This workflow searches 16 crystals that contain chlorine for a Young's modulus of 32.9 GPa, accepting results within 2.0 GPa. Each candidate is calculated in turn with MACE-MPA-0+D3(BJ) in MACE 0.3.16. Values of volume per atom from earlier calculations are available for all candidates:

| candidate | structure | volume per atom (Å³) |
|---|---|---|
| Hf2BrN2Cl | R3m | 17.5 |
| RbCl | P6_3/mmc | 44.4 |
| SbAsI3Cl3 | P3 | 36.0 |
| Li4I3Cl | P3m1 | 28.1 |
| ZnCd3Cl8 | C2/m | 24.0 |
| Rb2ZnNiCl6 | P-3m1 | 25.3 |
| Mg2BrCl3 | C2/m | 23.4 |
| Nb2BiSbCl16 | C2 | 29.0 |
| Ba2C2S2IN2Cl | Pm | 26.0 |
| LiAgCl2 | P4/mmm | 19.5 |
| Li2AgCl3 | Immm | 18.2 |
| LiBiCl4 | C2/m | 25.5 |
| Li2ReCl6 | R-3 | 22.1 |
| Bi4PClO4 | C2/m | 19.1 |
| Cs2Pb2Br3Cl3 | Fmmm | 39.3 |
| MgCdCl4 | P2/c | 23.1 |

The search draws on a trend seen in earlier results for crystals that contain chlorine, where a larger volume per atom mostly comes with a lower Young's modulus. The search starts with Mg2BrCl3. Its Young's modulus comes out at 29.6 GPa. The result lies below the target. We therefore move to a smaller volume per atom and try Li2ReCl6 (22.1 Å³), which gives 19.9 GPa. The rule of thumb fails for Li2ReCl6, whose result lies further from the target. The volume per atom alone does not decide the outcome, and the search carries on. Since the value is too low, Hf2BrN2Cl is tried next because of its smaller volume per atom of 17.5 Å³. Its result is 64.2 GPa. A linear estimate from the last two results suggests a volume per atom of roughly 20.8 Å³. The nearest remaining candidate is LiAgCl2, at 19.5 Å³, which yields 33.9 GPa. The search stops at LiAgCl2, which gives 33.9 GPa and so meets the target of 32.9 GPa after four runs.